The question was at which biaxial strain in the (0001) plane the density of BN (wurtzite) reached 3.529 g/cm³, within 0.010 g/cm³. It was answered with PBEsol calculations in VASP 6.6.1. Runs were available for -0.75, 0, +0.75 and +1.5 %, and only for these.

Starting at 0 %, the calculation returned 3.501 g/cm³. It is known that stretching a crystal usually lowers its density. With the value too low, -0.75 % was chosen next and gave 3.551 g/cm³. For the target of 3.529 g/cm³, the search stopped at the neighbouring settings -0.75 % and 0 %, whose results lay on opposite sides of it and outside the tolerance. Of these, -0.75 % came closer, with 3.551 g/cm³. A straight-line estimate between the two gave about -0.42 %.